Task: among 14 crystals that contain aluminium, find one with an effective electron mass of 0.210 mₑ, within 0.010 mₑ. I compute one candidate at a time, using PBEsol in the unnamed code.

From previous calculations, the candidates have the following minimum direct gaps:

```
candidate   structure  minimum direct gap (eV)
ScAlSb2O6         R3m                     3.18
CaAlNO         Pmc2_1                     2.33
ScAl2InN4        P3m1                     1.56
NaLiAl2O4        C2/m                     5.59
Al6PN5           P31m                     3.14
Al4GaN5          R-3m                     4.07
Al2CuAsS2       I-4m2                     0.87
Al7As6P           R3m                     1.95
Na2Al2SeS3         C2                     3.23
Al2SiGeO7          Cm                     3.67
LiAlCd2Se4      I-42m                     1.63
Sc4AlGaN6        C2/m                     1.47
YAlO3            Imma                     4.36
ScAlIn4N6        P3m1                     0.70
```

Previous results for crystals that contain aluminium link minimum direct gap and effective electron mass. Those with a larger minimum direct gap mostly have a larger effective electron mass, and I choose on that basis.

I start with ScAlSb2O6. Its effective electron mass comes out at 0.497 mₑ. The result is above the target, so the next pick has a smaller minimum direct gap. That is ScAlIn4N6, with 0.70 eV, and it gives 0.123 mₑ. The last two results, joined by a straight line, point to a minimum direct gap of about 1.28 eV. I pick Sc4AlGaN6, at 1.47 eV, and get 0.338 mₑ. A linear estimate gives a minimum direct gap of about 1.01 eV. Among the remaining candidates, Al2CuAsS2 is closest with 0.87 eV. It gives 0.256 mₑ. I made four runs in total and found nothing. Judging by those results and the search rule, the wanted minimum direct gap lies between 0.70 eV and 0.87 eV. I have no untried candidate there. The closest I got was 0.256 mₑ, for Al2CuAsS2.